Search over thickness of a film with (11-20) faces for a target mean nearest-neighbour distance of ZnGeN2 (R3m)

The question addressed was at what thickness of a film with (11-20) faces the mean nearest-neighbour distance of ZnGeN2 (R3m) would be 1.857 Å, with a tolerance of 0.001 Å. It was answered by a series of SevenNet-0 calculations in SevenNet. Runs were possible only at the following settings: 4.8, 6.4, 8.1 and 9.7 Å.

The first run, at 9.7 Å, gave 1.869 Å. Because the opening run sat at an extreme of the range and its result exceeded the target, the search continued from the one side left open. Setting 8.1 Å was tried next and yielded 1.866 Å. The change was in the right direction but insufficient, so the setting was moved on to 6.4 Å, which gave 1.856 Å. This value satisfied the tolerance set for the target, and the search finished after three runs in total.